The aim here is to find the shear strain ε_xy at which YN (rock salt) has a minimum direct gap of 0.61 eV, within 0.01 eV. The calculations use PBE in the unnamed plane-wave code. The available runs cover 0, +0.29, +0.57, +0.86, +1.14, +1.43, +1.71 and +2 %, and nothing in between or beyond.

The first run, at +0.29 %, gives 0.59 eV.

This is too low. A single run can't tell us which way to move, so the next run is at +1.43 %, giving 0.52 eV.

From the last two runs, a linear estimate gives roughly -0.04 %. The next run is at 0 %, the nearest available, and gives 0.61 eV.

It is within the tolerance, so the search is done after three runs.

Here are all the runs described above, in the order they were made.

```json
[
  {"strain (%)": 0.29, "minimum direct gap (eV)": 0.59},
  {"strain (%)": 1.43, "minimum direct gap (eV)": 0.52},
  {"strain (%)": 0, "minimum direct gap (eV)": 0.61}
]
```